For YSc2InN4 (Cm), we search for the strain along [100] under uniaxial stress that brings the volume per atom to 12.371 Å³, within 0.006 Å³. Each run uses PBEsol in VASP. Only the settings 0, +0.5, +1 and +1.5 % are available for a run, and the search stays within them.

Starting at +1 %, we find 12.411 Å³.

The current result is too high. Since stretching a crystal usually gives it more volume, the next run moves to +0.5 %, which gives 12.374 Å³.

This meets the target of 12.371 Å³ within the tolerance, after two runs in total.